The task: find the pressure at which the change in volume per atom of MoSnTe2S2 (P-6m2) comes to -5.8 %, within 0.3 %. The runs use rev-vdW-DF2 in VASP. Each run must use one of the listed settings. These are 1.5, 3, 4.5 and 6 GPa.

At 1.5 GPa, the first run gives -3.4 %. Because the first run sat at the end of the range and came out too high, only one side can be searched. 4.5 GPa is tried next. It yields -8.0 %. Next comes a linear estimate. The last two runs point to about 3.1 GPa. At 3 GPa, the closest setting, the result is -5.9 %. This is within the tolerance. The search ends.

The next table collects the runs described above. Their order is the order in which they were made.

| pressure (GPa) | change in volume (%) |
|---|---|
| 1.5 | -3.4 |
| 4.5 | -8.0 |
| 3 | -5.9 |